Our task is to find the pressure at which LaC2 (I4/mmm) has a mean nearest-neighbour distance of 1.7339 Å, within 0.0010 Å. Calculations with PET-OMat-S, run in UPET 0.3.1, will answer it. Only the settings 0, 4, 8 and 12 GPa are open to calculation, and no values in between can be tried.

Our first calculation is made at 0 GPa. It gives 1.7444 Å. So far the value is too high. Physics gives a clear hint here: pressure usually brings the atoms closer together. Following that hint, we move to 4 GPa and obtain 1.7344 Å. This meets the tolerance, and no further runs are needed.